Finding the strain along [0001] under uniaxial stress that gives LiAlO2 (R-3m) a chosen minimum optical phonon frequency

Our question is at what strain along [0001] under uniaxial stress the minimum optical phonon frequency of LiAlO2 (R-3m) reaches 239.31 cm⁻¹, allowing a tolerance of 0.90 cm⁻¹. To answer it, we run calculations with PBEsol in Quantum ESPRESSO. Only -0.5, 0, +0.5 and +1 % are available as settings for the runs, and any answer must be chosen from among them.

We begin with a first run at 0 %, which gives 250.71 cm⁻¹. The value is above the target. Since one run does not show the direction, we try -0.5 % next and get 256.37 cm⁻¹. A linear estimate from the last two runs points to roughly +1.01 %. The nearest setting we can use is +1 %, which gives 238.82 cm⁻¹. This is close enough to 239.31 cm⁻¹ to count as a match, so no further runs are needed. In total we made three runs.